Reaching a chosen volume per atom in InBi (Pmmn) by adjusting biaxial strain in the (001) plane

We want to find the biaxial strain in the (001) plane at which InBi (Pmmn) attains a volume per atom of 28.08 Å³, to within 0.04 Å³. This is done with a series of calculations using PET-OMAD-S in UPET 0.3.1. The calculations, however, can only be carried out at -3, -2, -1 and 0 %, and at no other settings.

At 0 %, the initial run gives a value of 28.92 Å³. The result up to this point is too high. It is known that stretching a crystal usually gives it more volume, so the setting has to be shifted accordingly, and with -1 % the calculation gives 28.56 Å³. A linear estimate from the last two runs places the target at roughly -2.3 %, so the next run is at the nearest available setting, -2 %. It gives 28.23 Å³. The direction was correct but the step not large enough, so we continue to -3 %, which gives 28.09 Å³. The result is close enough to the target value of 28.08 Å³ to fall within the tolerance, and the search is complete after four runs.